Among 12 films with (010) faces that contain fluorine, the aim is a band gap of 4.6 eV within 0.2 eV. Candidates are calculated one after another with PBEsol in GPAW 26.7.0. Listed below is the mean nearest-neighbour distance for each candidate, as found in earlier calculations.

```
candidate      crystal structure                              film  mean nearest-neighbour distance (Å)
MgFeF4(010)                 Cmmm                            13.7 Å                               1.9807
ZrSiN2F2(010)               Fdd2                             4.9 Å                               1.7451
CaF2(010)                   Pnma                             5.3 Å                               2.1968
Si2Ge2F(010)                   –  13 Å, H-capped, F at the surface                               2.0973
CaHgF4(010)                 Cmmm                            11.1 Å                               2.2230
ScOF(010)                 P2_1/c                             7.7 Å                               1.9915
Si3GeF(010)                    –  13 Å, H-capped, F at the surface                               2.0890
FeNiF4(010)                 Cmmm                             6.7 Å                               2.0085
CdCoF4(010)                 Cmmm                            13.9 Å                               2.0612
Sr2Cl3F(010)                   –            13 Å, F at the surface                               2.6965
MgCoF4(010)                 Cmmm                             9.9 Å                               1.9720
Na2CuF4(010)              P2_1/c                             4.6 Å                               2.0008
```

Among films with (010) faces that contain fluorine, a larger mean nearest-neighbour distance has mostly gone with a larger band gap in earlier results, and the search uses this as a guide. The first candidate is MgFeF4(010), with a band gap of 0.0 eV. With the value below the target, CaHgF4(010) is tried next for its larger mean nearest-neighbour distance of 2.2230 Å. The result is 2.0 eV. For Sr2Cl3F(010), chosen for its larger mean nearest-neighbour distance of 2.6965 Å after a result that was too low, the calculation gives 5.0 eV. No untried candidate has a mean nearest-neighbour distance between 2.2230 Å and 2.6965 Å, which is where the results and the search rule place the wanted crystal. The search therefore stops here. Of the crystals computed, Sr2Cl3F(010) came closest, with 5.0 eV.